### Search for a target minimum optical phonon frequency among crystals that contain chlorine

This section identifies which of 8 crystals that contain chlorine has a minimum optical phonon frequency of 29 cm⁻¹, within 3 cm⁻¹. The minimum optical phonon frequency is calculated for one candidate at a time with PBE in the unnamed plane-wave code.

Each candidate's bulk modulus has been determined in earlier calculations. The values are as follows.

| candidate | bulk modulus (GPa) |
|---|---|
| Ca2BrCl3 (P-6m2) | 24.2 |
| GaAuAsCl (I2_12_12_1) | 29.6 |
| Cs4TiGeCl12 (R-3m) | 8.7 |
| SrCaNCl (R3m) | 52.3 |
| Cs2Rb2BrCl3 (P4mm) | 14.6 |
| LiAgCl2 (Pmn2_1) | 24.1 |
| CaClF (P4/nmm) | 46.4 |
| Hf2Si2PCl (P4mm) | 115.9 |

In earlier work on crystals that contain chlorine, crystals with a higher bulk modulus were mostly found to have a higher minimum optical phonon frequency. The search uses this tendency to select candidates.

1. The initial calculation, for SrCaNCl, yields 105 cm⁻¹.
2. As the result exceeds the target, the next candidate has a lower bulk modulus. This is Cs4TiGeCl12, at 8.7 GPa, which gives 23 cm⁻¹.
3. A straight line through the last two results places the target at a bulk modulus of about 11.9 GPa. Of the remaining candidates, Cs2Rb2BrCl3 comes closest (14.6 GPa) and gives 28 cm⁻¹.

With its result inside the tolerance, this crystal is the one sought, and no further candidates are examined.